### Locating the wanted density of states near the Fermi level among crystals that contain lead

Among 11 crystals that contain lead, the workflow seeks one with a density of states near the Fermi level within 0.020 states/eV per atom of 0.462 states/eV per atom, calculating the density of states near the Fermi level with PBE in Elk for one candidate at a time.

The mean atomic mass is available for all candidates beforehand:

| candidate | structure | mean atomic mass (u) |
|---|---|---|
| AgPb | CsCl type | 157.53 |
| LaSnPb2 | P4/mmm | 168.00 |
| HgPb | R-3m | 203.89 |
| BaNb2PbO6 | P4/mmm | 62.63 |
| SiGe2Pb | P-4m2 | 95.14 |
| GePb2C | P-4m2 | 124.76 |
| WPb2 | P6_222 | 199.41 |
| SiSn2Pb | P3m1 | 118.18 |
| SrPbP | P-6m2 | 108.60 |
| InPb | R-3m | 161.01 |
| InPb | CsCl type | 161.01 |

Within crystals that contain lead, candidates with a higher mean atomic mass have mostly shown a higher density of states near the Fermi level in earlier results, which directs the selection. The search starts with SiGe2Pb, whose density of states near the Fermi level comes out as 0.111 states/eV per atom. Next, with a higher mean atomic mass: LaSnPb2 (168.00 u), giving 0.679 states/eV per atom. Linear estimate: mean atomic mass of about 140.16 u. Nearest remaining candidate: GePb2C (124.76 u), giving 0.336 states/eV per atom. The last two results give a linear estimate of about 140.64 u for the mean atomic mass, so AgPb, at 157.53 u, is next. It gives 0.370 states/eV per atom. The result lies below the target, so the search moves to a higher mean atomic mass. InPb (R-3m), at 161.01 u, gives 0.467 states/eV per atom. With this crystal the target 0.462 states/eV per atom is met, and the search ends after five runs.